### Finding a set effective hole mass among crystals that contain gallium

This entry searches 14 crystals that contain gallium for one with an effective hole mass of 0.23 mₑ, within 0.02 mₑ. Candidates are calculated one by one with PBEsol in GPAW. Geometries were not relaxed here. They were taken from a relaxation with PBE.

The minimum direct gap of each candidate is known from earlier calculations. The table lists them.

```
candidate    structure  minimum direct gap (eV)
Al3Ga3In2N8         Cm                     1.26
ScGa3O6             R3                     3.10
Ga5SbP4           Imm2                     0.49
Al5GaSb6          P3m1                     0.55
Ga4AsP3             Cm                     1.13
Al5GaAs6          P3m1                     1.13
Y3Sc2GaN6         P3m1                     0.98
Al3Ga2As3P2       Imm2                     1.31
Ga7InAs3P5          Cm                     0.75
GaBSbAs            R3m                     0.70
AlGa4P5           Imm2                     1.64
AlGaBP3         C222_1                     1.33
Sc2GaInO6        P-3m1                     1.91
Ga6AsP5             C2                     1.31
```

For crystals that contain gallium, minimum direct gap and effective hole mass mostly rise together: a larger minimum direct gap, a larger effective hole mass. This guides which candidate comes next. First candidate: GaBSbAs, with 0.13 mₑ. That is too low. So the next candidate has a larger minimum direct gap: Ga7InAs3P5, with 0.75 eV. It gives 0.13 mₑ. Too low. Next is a crystal with a larger minimum direct gap, Ga4AsP3 at 1.13 eV. Result: 0.18 mₑ. A linear estimate from the last two results gives a minimum direct gap of about 1.51 eV. The nearest candidate left is AlGa4P5 (1.64 eV). Result: 0.22 mₑ. This crystal meets the target. Done.